**Tuning the volume per atom of K2Se (antifluorite) by biaxial strain in the (001) plane**

Calculations with r2SCAN+D4 in VASP 6.6.1 were used to determine at which biaxial strain in the (001) plane the volume per atom of K2Se (antifluorite) came to 37.317 Å³, within 0.070 Å³. Only the settings -1.6, -0.8, 0, +0.8 and +1.6 % were available for the runs.

Starting at +0.8 %, the first result was 37.822 Å³.

Because stretching a crystal usually gives it more volume, and the value obtained so far was too high, the appropriate next setting was -0.8 %. It gave 37.081 Å³.

A linear estimate from the last two runs put the target at about -0.29 %, so the next run was made at the nearest available setting, 0 %. It gave 37.447 Å³.

Although the target of 37.317 Å³ fell between the results for the neighbouring settings -0.8 % and 0 %, both missed it by more than the tolerance. The best of them was 0 %, which gave 37.447 Å³. A linear estimate put the target at about -0.28 %.

All runs described above are listed below in the order in which they were carried out.

```
strain (%)	volume per atom (Å³)
0.8	37.822
-0.8	37.081
0	37.447
```